Finding the share of Sb replaced by Bi that gives Cs3Sb (Fm-3m) a set volume per atom

Task: find the share of Sb replaced by Bi at which the volume per atom of Cs3Sb (Fm-3m) reaches 51.6 Å³ within 0.2 Å³, using LAK calculations in VASP. Only the settings 0, 25, 50, 75 and 100 % are available for runs.

First, at 100 %, the result is 53.8 Å³. With the extreme setting the value is too high, which leaves settings on one side only. 50 % comes next and gives 52.1 Å³. A straight line through the last two runs reaches the target near 35 %. The nearest available setting, 25 %, gives 51.3 Å³. The target 51.6 Å³ lies between the results for 25 % and 50 %, but neither is within the tolerance. Closest is 25 %, with 51.3 Å³. A straight line between the two reaches the target at about 34 %.